I looked among 9 crystals that contain niobium for a mean nearest-neighbour distance of 2.214 Å, within 0.030 Å. The mean nearest-neighbour distance was calculated for one candidate after another, with MACE-MPA-0 in MACE 0.3.16. The mean atomic mass of each candidate is already known and is listed below.

\begin{tabular}{lr}
\hline
candidate & mean atomic mass (u) \\
\hline
TiTaNbC3 (P3m1) & 59.6 \\
NbMo (I4\_1/amd) & 94.4 \\
NbWSi2Ge2 (Amm2) & 79.7 \\
ZrNb3N4 (Pm-3m) & 53.2 \\
Nb2CN (Imm2) & 53.0 \\
Ba2NbGaO6 (P4/mmm) & 53.3 \\
YNbO4 (Cmmm) & 41.0 \\
NbSiC2 (P3m1) & 36.3 \\
Sr2NbSbTe6 (P-3m1) & 115.6 \\
\hline
\end{tabular}

I relied on a trend seen in earlier results for crystals that contain niobium: where the mean atomic mass is higher, the mean nearest-neighbour distance is mostly larger as well.

A first run for Sr2NbSbTe6 gives 3.010 Å. That is too high, so I turned next to a crystal with a lower mean atomic mass: TiTaNbC3, whose mean atomic mass is 59.6 u. It gives 2.205 Å. This crystal is the one I was looking for.